Using LDA in the unnamed plane-wave code, we look for the share of Se replaced by Te at which Ta3CrSe8 (single layer) has a mean nearest-neighbour distance of 2.5576 Å, give or take 0.0090 Å. The workflow can run calculations only at 0, 37.5, 50, 87.5 and 100 %.

We start at 0 % and obtain 2.4943 Å. Since the first run already sat at one end of the range and fell short, the search can only continue in one direction. The next run uses 50 % and returns 2.5588 Å. The result is within the tolerance, which ends the search.